The question addressed here is which strain along [0001] under uniaxial stress brings the density of BN (wurtzite) to 3.61 g/cm³, to within 0.01 g/cm³, and it is answered by a series of MACE-MPA-0+D3(BJ) calculations with MACE. Runs are available at -3, -1.5, 0, +1.5 and +3 % and at no other setting.

Starting at 0 %, we obtain 3.57 g/cm³.

As the current result is too low and stretching a crystal usually lowers its density, the search continues on the side this indicates, with -1.5 %. That run gives 3.61 g/cm³. That is close enough to the target, so the search stops at this point, having taken two runs.